**Setting the net spin moment per atom of FeNiO3 (R-3) by varying the biaxial strain in the (10-10) plane**

Calculations with PBE in Quantum ESPRESSO are used to find a biaxial strain in the (10-10) plane for FeNiO3 (R-3). At that setting, the net spin moment per atom should equal 0.385 μB within 0.020 μB. Runs are possible at -1, 0, +1 and +2 %, and at no other setting.

At 0 %, the starting point, the value is 0.002 μB. So far the value is too low. To learn which way to go, we calculate at +1 % as well. This gives 0.003 μB.

The value approached the target without reaching it. We therefore go on to +2 %, which yields 0.398 μB. This is within the tolerance. No further run is needed.

All runs are collected in the following table. They appear in the order of calculation.

```
strain (%)  net moment per atom (μB)
0                              0.002
1                              0.003
2                              0.398
```